At what pressure does H2C11OF4 (P-1) get a band gap of 1.40 eV, within 0.02 eV? Calculations with PBEsol+D3(BJ) in Quantum ESPRESSO answer that. Before these runs, all structures were relaxed with r2SCAN+D3(BJ). As for the grid, it covers 0, 2, 4 and 6 GPa and nothing in between, since no other settings could be run.

A first run at 0 GPa yields 1.74 eV.

With the first run at the end of the range already too high, the search could only move one way. Running 2 GPa gave 1.55 eV.

The last two results, joined by a straight line, hit the target at roughly 3.6 GPa. So next is 4 GPa, giving 1.39 eV.

With that, the target is met within tolerance and no further runs are needed.